The target is a mean nearest-neighbour distance of 2.5293 Å for NbSnS2 (P6_3/mmc), within 0.0020 Å. The setting to vary is pressure. Each run uses PET-OMAD-S in UPET. The settings at which a calculation may be performed are restricted to 0, 1.5, 3, 4.5 and 6 GPa.

The first result is 2.5360 Å. It comes from the run at 0 GPa.

So far the result was too high. It is known that pressure usually brings the atoms closer together. That pointed to 1.5 GPa as the next setting. The run gave 2.5236 Å.

The available settings cannot reach 2.5293 Å. The target lies between the results of the neighbours 0 GPa and 1.5 GPa. Each result is outside the tolerance. The nearer one belongs to 1.5 GPa: 2.5236 Å. On a straight line, the target would be reached at about 0.8 GPa.